We determine the pressure for which the density of Zn2CdHgS4 (P3m1) equals 5.69 g/cm³ within 0.03 g/cm³, and we do so by running PBE calculations in VASP 6.6.1. For this question, the available settings are 0, 2, 4, 6 and 8 GPa, and we cannot compute any values in between.

The first run, at 2 GPa, gives 5.27 g/cm³. So far the result is too low. We know that pressure raises the density. This points to 6 GPa, which yields 5.56 g/cm³. A straight line through the last two runs reaches the target at about 7.8 GPa. The nearest available setting is 8 GPa, which gives 5.69 g/cm³. Since the value is within the tolerance, the search ends.

Here are all the runs described above, listed from first to last:

\begin{tabular}{lr}
\hline
pressure (GPa) & density (g/cm³) \\
\hline
2 & 5.27 \\
6 & 5.56 \\
8 & 5.69 \\
\hline
\end{tabular}